Target: a lattice parameter a of 4.38 Å for SnPbTeS (P4/mmm), to within 0.01 Å. Variable: pressure. Calculations: r2SCAN, VASP 6.6.1. Calculations are available only at 0, 1, 2 and 3 GPa.

Run 1: 0 GPa, result 4.42 Å. It is known that pressure usually shortens the lattice parameters. As the value so far is too high, the search continued with 1 GPa. The result was 4.39 Å. This satisfies the tolerance for the target value 4.38 Å, and the search ends after two runs.